**Screening films that contain gallium by ionisation energy**

We search 8 films that contain gallium for one with an ionisation energy of 5.117 eV, within 0.050 eV. Each candidate is calculated in turn with MS2 in VASP 6.6.1. The structures used here come from an earlier relaxation with PBEsol.

For each candidate the band gap is already known from earlier calculations:

| candidate | crystal structure | film | band gap (eV) |
|---|---|---|---|
| Al2GaIn3As3P3(010) | Cm | 6.1 Å | 0.628 |
| Al2GaP2N(11-20) | P3m1 | 7.3 Å | 1.753 |
| AlGa4AsP4(100) | Imm2 | 3.9 Å | 1.990 |
| AlGaInP3(11-20) | P3m1 | 5.9 Å | 0.752 |
| GaInSb2(11-20) | R3m | 8.9 Å | 0.729 |
| AlGaPN(11-20) | P3m1 | 8.6 Å | 1.422 |
| AlGaO3(11-20) | R-3 | 9.8 Å | 2.589 |
| MgAlGaO4(11-20) | R3m | 6.3 Å | 2.875 |

In earlier results for films that contain gallium, a larger band gap usually came with a higher ionisation energy. The search makes use of this.

We start with AlGa4AsP4(100), which gives 5.650 eV.

Too high, so we pick a smaller band gap. For AlGaPN(11-20), with 1.422 eV, we get 5.131 eV.

The search ends here, since this crystal is the one sought.